Selecting among crystals of space group P2/m by band gap

Among 14 crystals of space group P2/m, we look for one with a band gap of 1.08 eV, to within 0.20 eV. Candidates are calculated one after another with HSE06 in VASP. Before these calculations, all structures were relaxed with a different method, PBEsol. Each candidate comes with its mean atomic mass, which is already known:

```
candidate    mean atomic mass (u)
MnCr3Se4                       66
Mg4TiSnO8                      28
Mg4ZrSnO8                      31
BaCaMg4Bi4                    111
ScAlIn2N4                      45
La4N3F3                        65
PdPtTe2Se2                    119
CaSc2Te2Se2                    78
LiGaSeS                        47
YSc2InN4                       44
ZrHf2TiO8                      52
Mg4HfSnO8                      37
YSc5N6                         33
AlIn3Cu4O8                     47
```

For crystals of space group P2/m, earlier results link mean atomic mass and band gap: where the mean atomic mass is higher, the band gap is mostly smaller. This trend guides the choice.

Starting with ZrHf2TiO8, the band gap comes out as 3.90 eV.

Above the target: the next choice is BaCaMg4Bi4, with a higher mean atomic mass of 111 u, giving 0.97 eV.

That meets the tolerance. The search ends here after two runs.